Tuning TaGa3 (I4/mmm) to a wanted lattice parameter a by varying the pressure

At what pressure does TaGa3 (I4/mmm) reach a lattice parameter a of 3.7876 Å, to within 0.0040 Å? Calculations with PBE in GPAW 26.7.0 can settle this. The settings available are 0, 3, 6 and 9 GPa. No other values can be run.

I started at 9 GPa, which gives 3.7659 Å. The value so far is too low. Since pressure usually shortens the lattice parameters, the next setting to try is 6 GPa, and that gives 3.7884 Å. The run at 6 GPa gives 3.7884 Å, which meets the target of 3.7876 Å. In all, that was two runs.